The question is which of 9 crystals that contain iodine has a formation energy of -0.791 eV/atom, within 0.040 eV/atom. I calculated the formation energy for one candidate at a time, with PET-OMat-S in UPET 0.3.1. Each candidate's mean nearest-neighbour distance is known from earlier calculations, as follows:

```
candidate                  mean nearest-neighbour distance (Å)
Cs2GaAuI6 (P4/mmm)                                      3.1369
Tl2GeI3Cl3 (R3m)                                        2.7116
NaI (rock salt)                                         3.2693
CsBaI3 (cubic perovskite)                               3.6768
Cs2LiSbI4Br2 (Pm)                                       2.9369
Cd4Sb6ICl (C2)                                          2.8080
BaPI (Cc)                                               2.8875
Cs2MnPtI6 (P-3m1)                                       3.1112
Cd2P3I (C2/c)                                           2.4914
```

For crystals that contain iodine, earlier results link the two properties in opposite directions. Those with a larger mean nearest-neighbour distance mostly have a lower formation energy. I picked candidates on that basis.

1. I started with Cs2LiSbI4Br2, which gives -1.202 eV/atom.
2. This falls short. Tl2GeI3Cl3 has a smaller mean nearest-neighbour distance, 2.7116 Å, so I tried it next. It gives -0.781 eV/atom.

This is the one. The search among the crystals stops here.